The task is to find, among 9 crystals of three elements, one whose mean nearest-neighbour distance is 2.08 Å within 0.02 Å. Calculations use PBEsol in VASP, one crystal at a time.

Already available for all candidates is the mean atomic mass:

| candidate | structure | mean atomic mass (u) |
|---|---|---|
| MgZn3O4 | Pm | 35.6 |
| LuTaO4 | Pc | 70.0 |
| Co4SiGe | Pmc2_1 | 56.1 |
| CoNiMo | P3m1 | 71.2 |
| TiSnO3 | P4mm | 42.9 |
| WGeO4 | P4/mmm | 53.4 |
| SiSnAs2 | I-42d | 74.2 |
| YAl5N6 | P3m1 | 25.7 |
| InTlBi2 | P3m1 | 184.3 |

Earlier results for crystals of three elements show that those with a higher mean atomic mass mostly have a larger mean nearest-neighbour distance. This guides the choice here.

First: MgZn3O4, with a mean nearest-neighbour distance of 1.97 Å. That is too low, so a crystal with a higher mean atomic mass is next: WGeO4, at 53.4 u. It gives 2.09 Å. This is the crystal that was sought, and the search ends.